### Worked solution: matching the minimum direct gap of SrCaSn2O6 (P4/mmm) by choice of pressure

Question: for which pressure is the minimum direct gap of SrCaSn2O6 (P4/mmm) equal to 4.43 eV, within 0.03 eV? I settle it with calculations at the HSE06@PBE level in GPAW 26.7.0. I did not relax the structures again, as this had been done beforehand with PBEsol. For the calculations, I am limited to 0, 1.5, 3 and 6 GPa.

My first calculation is at 0 GPa, and the result is 4.29 eV. I began with the setting at the end of the range. The value there is too low, so the remaining candidates all lie on one side, and I continue with 1.5 GPa, which gives 4.43 eV. I am now within the tolerance of the target and stop after two runs.